**A target volume per atom among crystals that contain germanium**

I look for a volume per atom of 34.8 Å³, within 0.8 Å³, among 10 crystals that contain germanium. The calculations are done with PBE in CP2K 2026.2, one crystal at a time.

What I have to start with is the mean atomic mass of each candidate, listed below.

| candidate | structure | mean atomic mass (u) |
|---|---|---|
| GeBi2Te4 | I-4m2 | 143 |
| Si5Ge2Sn5 | Pmm2 | 73 |
| SiGeO4 | I-4 | 27 |
| GeSnPb7C7 | P3m1 | 108 |
| Si2Ge | Imm2 | 43 |
| Ge3SnSe2S2 | Imm2 | 70 |
| ZrHfTi2Ge4 | P2/m | 82 |
| Si5GeN8 | Pm | 23 |
| BaGe | Cmcm | 105 |
| Ge3C | Pmn2_1 | 57 |

Earlier results tell me that, for crystals that contain germanium, the volume per atom mostly follows the mean atomic mass. This guides which candidate I try next.

Starting with Ge3C, I get 17.7 Å³. The result is too low. The next candidate should have a higher mean atomic mass, so I take GeBi2Te4, with 143 u, and obtain 34.7 Å³. This is near enough to 34.8 Å³, and I take this crystal as the one sought.